The question here is which biaxial strain in the (001) plane sets the maximum zone-centre phonon frequency without LO shift of HfNiSi (half-Heusler) to 325.00 cm⁻¹, within 1.00 cm⁻¹, and we answer it with PBE calculations in VASP. The available settings are -2.25, -1.5, -0.75 and 0 %, and no others.

The search begins at -0.75 %, where the result is 306.77 cm⁻¹.

The value is too low. With only one run we cannot tell the direction, so we try -2.25 % as well and obtain 325.65 cm⁻¹.

This lies within the tolerance of the target, so the search ends.